Here we're looking for the biaxial strain in the (010) plane that gives ZrMoO5 (Pm) a band gap of 0.822 eV, within 0.010 eV. The calculations are done with revPBE in SIESTA 5.4.2. The runs are limited to -1, -0.5, 0, +0.5 and +1 %, with nothing in between.

The first run, at +0.5 %, gives 0.847 eV. We're over the target. To see which way things go, we try +1 %, and that gives 0.919 eV.

Wrong direction, so we go the other way, to -0.5 %, and get 0.714 eV. The target lies between the results at -0.5 % and +0.5 %, so we try 0 %, which sits between them. It gives 0.783 eV. We end up between 0 % and +0.5 %, two adjacent settings whose results straddle 0.822 eV. Neither is close enough. If we pick the nearer, that's +0.5 % at 0.847 eV, and a straight line between the two results crosses the target at around +0.30 %.